Finding the pressure that gives NaNO2 (Imm2) the right density

At what pressure does NaNO2 (Imm2) arrive at a density of 2.23 g/cm³, give or take 0.04 g/cm³? The search below answers this with PBEsol calculations in VASP. Because runs can only be performed at 0, 2.5, 5 and 10 GPa, the question comes down to choosing among these settings.

Starting at 0 GPa, the calculation returns 2.16 g/cm³.

It is known that pressure raises the density. Since the value found so far is too low, the search shifts accordingly to 5 GPa, where the result is 2.48 g/cm³.

Since the results at 0 GPa and 5 GPa bracket the target, the search moves to 2.5 GPa, in between them, and obtains 2.34 g/cm³.

Settings 0 GPa and 2.5 GPa sit next to each other in the available range, and the target of 2.23 g/cm³ falls between their results. Neither is close enough to count, however. The best that can be offered is 0 GPa, which gives 2.16 g/cm³, together with a linear estimate of about 1.0 GPa for where the target would be reached.

Gathered in one place, the runs look like this, listed from first to last.

```
pressure (GPa)  density (g/cm³)
0                          2.16
5                          2.48
2.5                        2.34
```